We look for the strain along [010] under uniaxial stress that brings the Fermi velocity of ReW3 (Immm) to 6.261 ×10⁵ m/s, within 0.007 ×10⁵ m/s, calculating each setting with PBEsol in SIESTA 5.4.2. Only the settings -1.6, -0.8, 0, +0.8 and +1.6 % are available, so the search is limited to these values.

We start at 0 % and get 6.277 ×10⁵ m/s. Too high so far. To learn which way to move, we add a run at +0.8 %, which gives 6.244 ×10⁵ m/s. We end the search without a match. The neighbouring settings 0 % and +0.8 % bracket the target of 6.261 ×10⁵ m/s, yet both miss the tolerance. 0 % comes closest, giving 6.277 ×10⁵ m/s, and a linear estimate puts the target at about +0.39 %.